Selecting one of the crystals that contain arsenic by its density

The task: find, among 13 crystals that contain arsenic, one with a density of 5.9 g/cm³, to within 0.2 g/cm³. Each candidate is calculated separately with MACE-MPA-0 in MACE.

The mean atomic mass is already known for each candidate. The table lists it.

\begin{tabular}{lrr}
\hline
candidate & structure & mean atomic mass (u) \\
\hline
In2AsN & R3m & 79.64 \\
FeAgAs & P4/nmm & 79.55 \\
LiFeAs2O7 & C2 & 29.51 \\
AlGa2As3 & Cc & 65.20 \\
In4AsPO10 & P1 & 45.32 \\
InAs & rock salt & 94.87 \\
ZrHf3AsC3 & Pmmm & 92.21 \\
Ga4SbAs2P & Cm & 72.68 \\
AgAs2 & Pa-3 & 85.90 \\
SrMg2As2 & P-3m1 & 57.21 \\
Al2Ga5As5P2 & R3m & 59.94 \\
Y4AsClO4 & P2/m & 53.00 \\
Ga3In4As5P2 & R3m & 78.93 \\
\hline
\end{tabular}

Among crystals that contain arsenic, earlier results link mean atomic mass and density: those with a higher mean atomic mass mostly have a higher density. This helps us pick.

1. We start with AlGa2As3. The result is 4.6 g/cm³.
2. The result is below the target. Next: a crystal with a higher mean atomic mass, namely Ga3In4As5P2 (78.93 u). Result: 5.0 g/cm³.
3. Below the target. Next candidate: AgAs2, with a higher mean atomic mass of 85.90 u. Result: 6.6 g/cm³.
4. A straight line through the last two results puts the target at a mean atomic mass of about 82.85 u. Of the remaining candidates, In2AsN comes nearest (79.64 u). It gives 5.9 g/cm³.

The result is within the tolerance of the target. We have found the crystal.